Goal: find the biaxial strain in the (001) plane at which AlGa5N6 (Cm) has an in-plane stress of 5.050 GPa (±1.000 GPa). All runs used PET-OMAD-S in UPET. Runs are only available at -2.4, -1.2, +1.2 and +2.4 %.

The first run, at -2.4 %, gives -10.744 GPa. The value is too low, and since more stretching needs more tensile stress, the next run uses -1.2 %. It gives -5.176 GPa. A linear estimate from the last two runs points to about +1.0 %, so I ran the nearest setting, +1.2 %: 4.853 GPa. Close enough to 5.050 GPa, so that ends the search after three runs.

All runs, in the order they were made:

| strain (%) | in-plane stress (GPa) |
|---|---|
| -2.4 | -10.744 |
| -1.2 | -5.176 |
| 1.2 | 4.853 |